Matching a wanted Young's modulus among crystals of space group R3m that contain phosphorus

We look among 16 crystals of space group R3m that contain phosphorus for a Young's modulus of 75.38 GPa, within 3.00 GPa. The Young's modulus is computed for a single candidate at a time, using PBEsol in VASP.

Past calculations have worked out the mean nearest-neighbour distance for each of these crystals. The table below collects them.

```
candidate	mean nearest-neighbour distance (Å)
Al4As2PN	2.22
AlIn4P5	2.49
Ga5As4P	2.42
Ga4SbAs2P	2.44
GaIn3As3P	2.55
GaIn3Sb2P2	2.57
In5Sb3P2	2.67
Al4AsP3	2.38
Al3GaInP5	2.38
TlSiP	2.44
B5As2P3	1.97
Al5As2P3	2.39
Ga5As2P3	2.38
ScGaAsP	2.44
Al4InAs3P2	2.43
In5As2P3	2.56
```

Earlier results give a useful hint, at least for crystals of space group R3m that contain phosphorus. The mean nearest-neighbour distances and Young's moduli mostly move in opposite directions. So a candidate with a larger mean nearest-neighbour distance likely has a lower Young's modulus. We start with GaIn3Sb2P2. The result is 69.29 GPa. That is too low. So the next crystal should have a smaller mean nearest-neighbour distance. We pick GaIn3As3P, with 2.55 Å. It gives 75.89 GPa. So the search has found its crystal. It took two runs.